Search among films that contain gallium for a specified ionisation energy

Among 12 films that contain gallium, a crystal with an ionisation energy of 5.312 eV ± 0.060 eV is sought. Candidates are calculated one after another using VASP at the r2SCAN level.

Earlier calculations provide the mean nearest-neighbour distance for every candidate, as shown below.

| candidate | crystal structure | film | mean nearest-neighbour distance (Å) |
|---|---|---|---|
| AlGaS3(010) | Cc | 12.8 Å | 2.2255 |
| Al4GaSb5(010) | Imm2 | 10.9 Å | 2.6577 |
| GaAlN2(11-20) | P3m1 | 7.9 Å | 1.8602 |
| GaInAsN(11-20) | P3m1 | 3.7 Å | 2.0306 |
| Al2GaAs2P(010) | Imm2 | 11.9 Å | 2.3877 |
| GaP(110) | zinc blende | 11.5 Å | 2.3367 |
| GaInO3(11-20) | R3c | 5.3 Å | 1.9556 |
| AlGa3InP5(11-20) | R3m | 3.9 Å | 2.3031 |
| AlGa2Sb3(100) | I-4m2 | 4.4 Å | 2.6094 |
| GaBP2(11-20) | R3m | 3.5 Å | 1.9751 |
| Al4GaSb2As3(11-20) | R3m | 6.2 Å | 2.4878 |
| Ga5As4P(100) | Imm2 | 7.9 Å | 2.3943 |

For films that contain gallium, earlier results indicate that the ionisation energy is mostly lower where the mean nearest-neighbour distance is larger. The candidates are chosen on this basis. Starting with AlGa3InP5(11-20), a value of 5.901 eV was obtained. As the last result is too high, AlGa2Sb3(100), with a larger mean nearest-neighbour distance (2.6094 Å), was calculated next and gave 5.165 eV. Joining the last two results by a straight line, the target corresponds to a mean nearest-neighbour distance of approximately 2.5482 Å. The calculation for Al4GaSb2As3(11-20), the nearest remaining candidate at 2.4878 Å, gave 5.345 eV. This crystal reproduces 5.312 eV within the tolerance and is therefore the one that was looked for.